# Matching a given maximum atomic spin moment among crystals of the CsCl type

This section searches 9 crystals of the CsCl type for one whose maximum atomic spin moment is 3.40 μB, within 0.09 μB. Each candidate is calculated separately with vdW-DF-cx in SIESTA. Earlier calculations give the following values of density of states near the Fermi level for the candidates.

| candidate | DOS within 0.2 eV of the Fermi level (states/eV per atom) |
|---|---|
| FeRh | 1.09 |
| VFe | 1.35 |
| HfV | 1.54 |
| MnNi | 0.77 |
| FeNi | 1.61 |
| FeRu | 1.34 |
| MnCo | 0.90 |
| RuMo | 2.19 |
| CoRu | 1.78 |

For crystals of the CsCl type, a higher density of states near the Fermi level has in earlier results usually been accompanied by a smaller maximum atomic spin moment. The next candidate was selected accordingly.

The first calculation, for MnCo, yields a maximum atomic spin moment of 2.68 μB. The result lies below the target, so MnNi, whose density of states near the Fermi level is lower at 0.77 states/eV per atom, is calculated next. It yields 3.40 μB. As the result lies within the tolerance, the search ended with this crystal.